# A screen of crystals of two elements by effective hole mass

The task is to find, among 10 crystals of two elements, one with an effective hole mass of 0.614 mₑ, to within 0.080 mₑ. Each candidate is calculated separately with r2SCAN+rVV10 in VASP.

The table below lists the band gap of each candidate, taken from earlier calculations.

```
candidate,structure,band gap (eV)
HgBr,I4/mmm,2.1
Te2C,rutile,0.8
HfO2,fluorite,4.3
Ta2O5,Cm,3.6
ZrO2,fluorite,3.9
Si11C,C2,0.5
HgO,P3_121,1.3
CO2,Cmce,7.2
HfSe2,CdI2 type,0.8
TiO2,fluorite,1.5
```

Within crystals of two elements, the effective hole mass has mostly been larger where the band gap is larger, according to earlier results. This rule, limited to crystals of two elements, steers the choice of candidates.

For HfSe2, the first candidate, the calculated effective hole mass is 0.324 mₑ. That is too low, so the next candidate has a larger band gap: TiO2, with 1.5 eV. It gives 0.560 mₑ. That is within the tolerance of the target, and this crystal is the one we wanted.